Which of 12 sheets that contain bromine has a band gap of 2.94 eV within 0.10 eV? Candidates are calculated one at a time with rev-vdW-DF2 in VASP 6.6.1. Mean nearest-neighbour distance for each candidate, from earlier calculations:

| candidate | form | mean nearest-neighbour distance (Å) |
|---|---|---|
| WAsBr | single layer | 2.5929 |
| FeNi2Br6 | single layer | 2.5454 |
| InBr | single layer | 3.0161 |
| NbS2Br2 | 2 layers | 2.3996 |
| AuBr | single layer | 2.5056 |
| CdBr2 | turned 180°, Br over Br | 2.8017 |
| ZrPbBr6 | 2 layers | 2.6917 |
| CrSBr | 2 layers | 2.4216 |
| PbIBr | 4 layers | 3.1242 |
| Ni2BrCl3 | 2 layers | 2.4080 |
| CoSBr | 2 layers | 2.2868 |
| CdPbBr4 | 2 layers | 2.8589 |

Guide for sheets that contain bromine: a larger mean nearest-neighbour distance mostly means a larger band gap, according to earlier results. First run: AuBr, giving 1.82 eV. To raise the value, a crystal with a larger mean nearest-neighbour distance is taken: CdBr2, at 2.8017 Å. Its result is 2.94 eV. This crystal meets the target of 2.94 eV within tolerance. The search ends after two runs.